The target was a minimum direct gap of 2.37 eV for Ga3AlN4 (Pm), within 0.01 eV, reached by varying the biaxial strain in the (001) plane. The calculations used PBE+D3(BJ) in CP2K. The calculations used structures relaxed beforehand with PBE. Runs were possible only at -2.25, -1.5, -0.75 and 0 %.

The first run, at 0 %, gave 2.23 eV. Since the opening run sat at the edge of the available settings and came out too low, only one direction was left to search. −1.5 % followed and returned 2.33 eV. A linear estimate from the last two runs put the target near −2.10 %. The run at −2.25 %, the closest setting available, gave 2.37 eV. This was within the tolerance, and the search for 2.37 eV ended after three runs.